Our question concerns ZrHf2CN2 (I4/mmm): which biaxial strain in the (001) plane yields a mean nearest-neighbour distance of 2.2582 Å within 0.0010 Å? We proceed by running PET-MAD-S 1.6 calculations in UPET 0.3.1. Since calculations could be done at -2.4, -1.6, -0.8 and 0 % only, the question must be answered among these values.

The first run, at −2.4 %, gives 2.2425 Å. Because stretching a crystal usually moves its atoms apart and the current value is too low, the search moves to −1.6 %. The result there is 2.2509 Å. From a straight line through the two latest points, the target should lie at roughly −0.90 %. A run at −0.8 %, the nearest setting to this, yields 2.2588 Å. This lies within the tolerance, so 2.2582 Å counts as reached after three runs in total.